Target: shear modulus = 52.1 GPa ± 1.0 GPa. Candidates: 11 crystals that contain indium. Method: PBEsol in Quantum ESPRESSO, one candidate per run. For each candidate, the formation energy is available from earlier calculations. The values are these:

| candidate | formation energy (eV/atom) |
|---|---|
| Al3In2As4P (Imm2) | -0.340 |
| Al2InNi3 (P-3m1) | -0.446 |
| HfInAu (half-Heusler) | -0.441 |
| ScAl2InN4 (I-4) | -1.145 |
| InAsO4 (I4_1/a) | -1.423 |
| AlInS3 (P6_3/mmc) | -0.773 |
| Ga2In3As2P3 (Imm2) | -0.241 |
| GaInP2 (P-4m2) | -0.286 |
| GaInCu2O4 (R-3m) | -1.235 |
| Al2Ga2InP5 (I-4m2) | -0.420 |
| MgAlInO4 (R3m) | -2.476 |

Rule from earlier results, limited to crystals that contain indium: a higher formation energy mostly goes with a lower shear modulus. This rule guides the choice.

Run 1: GaInP2, 40.4 GPa. The value is below the target, which calls for a lower formation energy. AlInS3, at -0.773 eV/atom, gives 32.8 GPa. The result for AlInS3 moved away from the target, contrary to the rule of thumb, so the formation energy does not determine the outcome alone. The search continues. Since the value lies below the target, InAsO4 is chosen for its lower formation energy of -1.423 eV/atom. It yields 51.4 GPa. With this result the crystal matches the target of 52.1 GPa within the tolerance, and the search stops.